**Finding a target ionisation energy among films with (100) faces that contain sulfur**

Target: an ionisation energy of 5.85 eV, within 0.08 eV. Candidates: 12 films with (100) faces that contain sulfur. Method: PBE in the unnamed plane-wave code, one calculation at a time. Each candidate has a known band gap from earlier work. The values are these:

| candidate | crystal structure | film | band gap (eV) |
|---|---|---|---|
| Cd5Se4S(100) | Imm2 | 4.3 Å | 1.92 |
| TiS2(100) | Pca2_1 | 12.2 Å | 0.71 |
| Sr3Ca3Ti6S4O14(100) | – | 8 Å, S at the surface | 1.36 |
| BaLi2GeS4(100) | I-42m | 13.4 Å | 2.17 |
| Pb7SeS6(100) | C2/m | 8.6 Å | 0.75 |
| Li3PSe2S2(100) | P-42_1m | 12.3 Å | 1.95 |
| ZrSO(100) | P4/nmm | 3.6 Å | 2.05 |
| Sc4Se2SO3(100) | C2 | 4.4 Å | 1.77 |
| LaHS(100) | P4/nmm | 12.2 Å | 0.78 |
| La4S3N2(100) | Pnnm | 10.2 Å | 1.08 |
| Mg5TeSe3S(100) | Imm2 | 8.6 Å | 2.03 |
| NaLuSeS(100) | I4_1md | 11.2 Å | 2.30 |

The choice rests on earlier results for films with (100) faces that contain sulfur. In these, the band gap and the ionisation energy mostly rise together.

1. The search begins with ZrSO(100), whose ionisation energy is 6.41 eV.
2. Too high. Next comes a crystal with a smaller band gap, Sc4Se2SO3(100) (1.77 eV). Result: 5.41 eV.
3. Linear estimate from the last two results: a band gap of about 1.89 eV. The nearest remaining candidate is Cd5Se4S(100) (1.92 eV). Result: 5.81 eV.

This is the crystal that was sought.